The band gap of crystals of two elements: locating a crystal with a wanted value

Among 9 crystals of two elements, the one with a band gap of 4.78 eV is to be found, to within 0.20 eV. The candidates are calculated one at a time in GPAW 26.7.0 with GLLB-SC. The structures were not relaxed in these calculations. They had already been relaxed with r2SCAN+rVV10. Before the search is started, the mean atomic mass is known for every candidate, as shown below.

| candidate | structure | mean atomic mass (u) |
|---|---|---|
| ZrI2 | Pmn2_1 | 115.01 |
| MgC2 | rutile | 16.11 |
| BN | Fmm2 | 12.41 |
| WSe2 | P6_3/mmc | 113.93 |
| GeH | P-3m1 | 36.82 |
| B2O3 | R-3c | 13.92 |
| B2Se3 | R-3c | 51.71 |
| TlF | Pbcm | 111.69 |
| PbO | P4/nmm | 111.60 |

From earlier results it is known that, for crystals of two elements, the band gap is mostly smaller when the mean atomic mass is higher. This rule, which is limited to crystals of two elements, is followed here. First, B2O3 is calculated, and a value of 8.80 eV is found. A higher mean atomic mass should bring the value down, so TlF is chosen, with 111.69 u. Its result is 4.86 eV. The target of 4.78 eV is met by TlF, for which 4.86 eV is obtained. In total, two runs were needed.